Here we search for one setting. What biaxial strain in the (001) plane brings the volume per atom of Zn4HgTeSe4 (Imm2) to 24.5 Å³? We accept any result within 0.1 Å³. The runs use LAMMPS with Stillinger-Weber. Runs are possible at -2.4, -1.2, 0, +1.2 and +2.4 %, and at no other setting.

We start at 0 %. The result is 25.0 Å³.

We are too high at the moment. Recall that stretching a crystal usually gives it more volume. This points us to -2.4 %, which gives 24.4 Å³.

That meets the tolerance. No further runs are needed.

We can go one step further on paper. Interpolating between runs, 24.5 Å³ exactly would come at about -2.00 %.